This search concerns Mg4ZnCdO6 (P-3m1): which strain along [11-20] under uniaxial stress brings its volume per atom to 10.481 Å³, within 0.009 Å³? Each run is a calculation with SevenNet-0 in SevenNet 0.13.0. Runs can be carried out at the following settings only: -2, -1, 0, +1 and +2 %.

At +1 %, the first calculation yields 10.429 Å³.

It is known that stretching a crystal usually gives it more volume. With the current value too low, this points to +2 % as the next setting, which gives 10.476 Å³. The result lies within the tolerance of the target value, so the search is complete after two runs.